We look for the biaxial strain in the (0001) plane that brings the minimum direct gap of InAlN2 (P3m1) to 0.87 eV, with a tolerance of 0.01 eV. The calculations use PBE as implemented in Quantum ESPRESSO 7.5. Runs are only possible at the following settings: -2, -1, 0, +1 and +2 %.

At 0 %, the starting point, the result is 0.91 eV. This is too high, and a single run does not show which way to go, so a second run follows at -2 %. It gives 0.83 eV. A linear estimate through the two most recent results points to about -1.0 %. At -1 %, the nearest setting available, we get 0.87 eV. With the result inside the tolerance around the target of 0.87 eV, the search is complete.